**Adjusting the transverse strain of LaPt5 (P6/mmm) by strain along [1-100] under uniaxial stress**

This section follows a search for the strain along [1-100] under uniaxial stress at which the transverse strain of LaPt5 (P6/mmm) equals −0.23 % within 0.05 %, using PBEsol in GPAW. It is worth keeping in mind that the runs are limited to a fixed set of settings, namely -1.6, -0.8, +0.8 and +1.6 %.

The search begins at −0.8 %, where the value is 0.25 %. As a crystal that is stretched in one direction usually shrinks across it, and the present value is too high, the search moves towards +0.8 %. With this setting we obtain −0.25 %. This is within the tolerance of the target, so the search ends here.